The task is to find which of 17 crystals that contain yttrium has a minimum direct gap of 4.55 eV, within 0.10 eV. The minimum direct gap is calculated for one candidate at a time, with LDA in Quantum ESPRESSO 7.5.

The following table gives the formation energy of every candidate, as found in earlier calculations.

```
candidate,formation energy (eV/atom)
Y2ScGaN4 (R3m),-1.6278
YScTa2O8 (P2),-3.5868
Y2AlGa2InN6 (P1),-1.1848
YAgS2O8 (Amm2),-2.0684
LaYTa2O8 (P2),-3.6121
Y6ScGaN8 (C2/m),-1.8498
Y2Ni2SiTe (R3m),-0.8619
Y6ScInN8 (C2/m),-1.8399
Y6GaInN8 (C2/m),-1.5948
YScInN3 (P3m1),-1.4461
YPtSb (half-Heusler),-1.2555
YAlN2 (P-6m2),-1.3943
NaYAsBr (R3m),-1.4299
YAuS2O8 (Amm2),-1.9055
Y2AsN (P3m1),-1.2204
LaYAl2O6 (R32),-3.7168
Y3InN4 (R-3m),-1.5841
```

Since earlier results for crystals that contain yttrium show that a higher formation energy mostly comes with a smaller minimum direct gap, we choose the next candidate with this in mind.

The search starts with Y6GaInN8, for which the result is 0.84 eV.

The result is too low, so we pick LaYAl2O6, which has a lower formation energy of -3.7168 eV/atom. Its calculation gives 4.58 eV.

We have therefore found the crystal in question and can stop here.